This section describes how I searched 12 crystals of space group R3m for a minimum direct gap of 1.81 eV (within 0.20 eV), computing the minimum direct gap for each candidate in turn with r2SCAN in VASP.

For reference, the candidates and their volume per atom, known from earlier calculations, are:

| candidate | volume per atom (Å³) |
|---|---|
| AgAsSe2 | 21.745 |
| InGe3H3O6 | 14.267 |
| IrHS2 | 16.736 |
| ScInO3 | 12.907 |
| HfPbO3 | 14.224 |
| Li2HN | 8.176 |
| Sc4GaN5 | 13.944 |
| AlN | 10.403 |
| GaInN2 | 13.511 |
| AuSbS2 | 24.892 |
| Al3Ga2Sb5 | 29.275 |
| LiHO | 7.589 |

In earlier results for crystals of space group R3m, the ones whose volume per atom is larger mostly have a minimum direct gap that is smaller. This trend, which I apply only within crystals of space group R3m, guided the choice.

The first candidate is AgAsSe2, whose minimum direct gap comes out as 0.78 eV. To raise the result, I turned to IrHS2, which has a smaller volume per atom of 16.736 Å³. Its result is 1.77 eV. The search therefore ends here, with this crystal as the one sought.